Using LDA in the unnamed plane-wave code, we calculate the density of 14 crystals of space group Pm-3m one by one until a value of 3.58 g/cm³, within 0.50 g/cm³, is found.

The mean atomic mass of each candidate is already known and is listed below.

```
candidate  mean atomic mass (u)
Ta                        180.9
Nb                         92.9
Sc                         45.0
Y                          88.9
Na3SbH                     38.3
B                          10.8
Si                         28.1
Hg                        200.6
Ge                         72.6
Mn                         54.9
As                         74.9
In                        114.8
Te                        127.6
Os                        190.2
```

Earlier results for crystals of space group Pm-3m link a higher mean atomic mass to a higher density in most cases, and the candidates are chosen accordingly. Si is calculated first and gives a density of 2.98 g/cm³. This is below the target, so a crystal with a higher mean atomic mass is next: Na3SbH, with 38.3 u. It gives 3.20 g/cm³. This crystal is therefore the one sought, found after two runs.